**The strain along [001] under uniaxial stress at which Mn3GaCo3Ge (P4mm) reaches a given transverse strain**

The question here is what strain along [001] under uniaxial stress brings the transverse strain of Mn3GaCo3Ge (P4mm) to 0.90 %, within 0.09 %. Runs with PBEsol in VASP are used to find it. Calculations exist at -2, -1, +1 and +2 %. Settings in between were not run.

Starting at +1 %, the calculation gives -0.42 %.

At this point the value is too low. The search continues on the side given by the fact that a crystal that is stretched in one direction usually shrinks across it, which leads to -2 % and a result of 0.86 %.

This is within the tolerance, and the search ends after two runs.